The task is to identify, from 12 crystals of two elements, a crystal whose mean nearest-neighbour distance equals 3.3972 Å within 0.0500 Å. I proceed candidate by candidate, calculating the mean nearest-neighbour distance with PET-OMat-S in UPET. The following table shows the mean atomic mass for each candidate, known in advance.

| candidate | structure | mean atomic mass (u) |
|---|---|---|
| BaBi2 | Cmcm | 185.10 |
| Ge3Sn | Cmcm | 84.15 |
| NbRu | P4/mmm | 96.99 |
| NiSi | P6_3/mmc | 43.39 |
| Mn3Fe | Fm-3m | 55.16 |
| Ru4Mo | P-6m2 | 100.05 |
| SiGe | Pmma | 50.36 |
| Au5Sn | F-43m | 183.93 |
| Al5Ni2 | C2/m | 36.04 |
| TiN | Cm | 30.94 |
| SrTe | rock salt | 107.61 |
| CaC2 | C2/m | 21.37 |

Earlier results for crystals of two elements show that those with a higher mean atomic mass mostly have a larger mean nearest-neighbour distance. I use this to guide the choice of the next candidate.

A first calculation, for SiGe, gives 2.4056 Å. Too low. The next choice is therefore Au5Sn, with a higher mean atomic mass of 183.93 u. Its result is 2.9356 Å. The result is below the target. Moving to a higher mean atomic mass, I took BaBi2, at 185.10 u, which gives 3.3931 Å. This is the crystal I was looking for, so the search ends here, after three runs.